# Selecting from crystals of space group P1 by mean nearest-neighbour distance

We have 12 crystals of space group P1 and want one with a mean nearest-neighbour distance of 2.387 Å, within 0.040 Å. The mean nearest-neighbour distance is calculated for one candidate at a time, with r2SCAN+D3(BJ)-ATM using the unnamed code.

We start from the mean atomic mass, which is known for all candidates. It is listed here:

\begin{tabular}{lr}
\hline
candidate & mean atomic mass (u) \\
\hline
Y2AlGa2InN6 & 45.3 \\
Zr3HfO8 & 48.3 \\
SiGeO4 & 27.5 \\
Mg2Cd2HgTe2Se3 & 96.6 \\
TaNbSe5 & 95.5 \\
Zn3Hg3Se2S4 & 90.3 \\
GeO2 & 34.9 \\
SiO2 & 20.0 \\
SbI3Cl5F3 & 61.4 \\
TiSi2GeN4O2 & 26.5 \\
Cs4GeSnI7Cl5 & 99.4 \\
Si3GeO8 & 23.7 \\
\hline
\end{tabular}

Earlier results for crystals of space group P1 show that those with a higher mean atomic mass mostly have a larger mean nearest-neighbour distance, and this guides the choice of candidates.

For the first candidate, SiO2, the mean nearest-neighbour distance is 1.611 Å. That is too low, so the next candidate should have a higher mean atomic mass: SbI3Cl5F3, at 61.4 u. It gives 2.224 Å. As the value falls short of the target, a crystal with a higher mean atomic mass is chosen next. This is Zn3Hg3Se2S4, at 90.3 u, and the result is 2.401 Å. That is close enough to 2.387 Å, and the search ends with this crystal.